Picking one of the crystals that contain tungsten by its formation energy

We look for a crystal with a formation energy of -0.62 eV/atom, within 0.03 eV/atom. There are 11 crystals that contain tungsten to choose from. Each candidate is calculated on its own, with PBEsol in Quantum ESPRESSO 7.5.

We already know the volume per atom of every candidate from earlier calculations:

| candidate | structure | volume per atom (Å³) |
|---|---|---|
| NbV2WSe8 | Imm2 | 20.871 |
| WMo3 | P-1 | 15.391 |
| W5Te8 | C2/m | 23.250 |
| TaV2W | Heusler | 14.686 |
| TaW2N3 | P-62m | 10.248 |
| Ta2Nb2WSi5 | R-3m | 16.311 |
| Hf2VWC4 | C2/m | 10.774 |
| HfV2WN2 | P4mm | 11.494 |
| TaW2Mo | P4/mmm | 15.967 |
| RuWN | P4/nmm | 11.353 |
| Ti2W5 | Fmmm | 15.648 |

Which candidate comes next? For crystals that contain tungsten, earlier results help. A larger volume per atom there mostly means a higher formation energy.

The search begins with TaW2N3, which gives -0.66 eV/atom. This is too low. So we pick a crystal with a larger volume per atom: Hf2VWC4, with 10.774 Å³. It gives -0.63 eV/atom. This matches the target of -0.62 eV/atom. The search ends here.